## A wanted Fermi velocity for Ga2SbAs (P-4m2) by adjusting the pressure

The aim is the pressure at which Ga2SbAs (P-4m2) has a Fermi velocity of 10.678 ×10⁵ m/s, to within 0.020 ×10⁵ m/s. Calculations use WC in FLEUR MaX-R8.1. Geometries come from a prior relaxation with PBE. Only the settings 0, 1, 2 and 3 GPa are available for calculation, and no values in between can be run.

The search begins at 0 GPa, with a result of 10.181 ×10⁵ m/s. The first run used the setting at one end of the range, and its result was too low. Only settings on one side remain, so the next run used 2 GPa, which gave 10.525 ×10⁵ m/s. By a straight line through the last two runs, the target lies at about 2.9 GPa. Taking the nearest setting, 3 GPa, the result is 10.674 ×10⁵ m/s. This is within the tolerance. The search is complete after three runs.